This page records a search for the share of Se replaced by S that gives PbSe (rock salt) a transverse speed of sound of 2.01 km/s, within 0.01 km/s. All runs were made with PBE in Quantum ESPRESSO. Runs may be carried out at 0, 25, 50, 75 and 100 %, and at no other settings.

At 50 %, a value of 1.92 km/s is found in the first run. Too low a value is found, but one run does not show the direction. A second run at 0 % gives 1.84 km/s.

The last step went the wrong way, so 100 %, on the other side, is tried next. It gives 2.01 km/s. The result lies close enough to the target, and no further runs are needed. In total, three runs were made.